We look for the share of K replaced by Cs at which KBr (rock salt) has a Debye temperature of 151.1 K, within 3.0 K. The runs use PBEsol in VASP. Calculations exist for 0, 25, 50, 75 and 100 % and for no other settings.

We start at 75 %. The result is 122.1 K. Below target. With only one run the direction is unclear, so we test 100 %, which gives 113.8 K. This step moved away from the target. A run at 25 %, on the opposite side, gives 149.3 K. This is within the tolerance, so the search ends.